### Mean nearest-neighbour distance of TaAl3 (I4/mmm) as a function of pressure

For TaAl3 (I4/mmm), the pressure is varied until the calculated mean nearest-neighbour distance equals 2.695 Å within 0.003 Å. All runs use r2SCAN in the unnamed plane-wave code. Only the following settings can be evaluated: 0, 3, 6 and 9 GPa.

The first run, at 0 GPa, gives 2.712 Å. With the result too high, the next setting is chosen on the side indicated by physics: pressure usually brings the atoms closer together. The run at 6 GPa returns 2.678 Å. A linear estimate from the last two runs places the target near 3.0 GPa. The run is therefore made at 3 GPa, the closest available setting, and gives 2.694 Å. This is within the tolerance of the target, and the search ends.